I looked for the strain along [001] under uniaxial stress that brings the uniaxial stress of Ba2TiSnO6 (P4/mmm) to 2.8 GPa, within 0.4 GPa, using rigid-ion Morse in LAMMPS 22 Jul 2025 and trying one setting after another. I should add that I can only run the calculations at -2.4, -1.2, +1.2 and +2.4 % and at nothing in between.

The first run, at -1.2 %, gave -2.2 GPa.

Since the value was too low and more stretching needs more tensile stress, the sensible next step was +2.4 %. It gave 3.8 GPa.

I then tried +1.2 %, between -1.2 % and +2.4 %, since the target lies between the results at those two settings. The result was 2.0 GPa.

No setting reached the target in the end. +1.2 % and +2.4 % are neighbours among the available settings, and 2.8 GPa lies between their results, yet neither result falls within the tolerance. The closer of the two is +1.2 %, with 2.0 GPa, and a straight line between them reaches the target at about +1.7 %.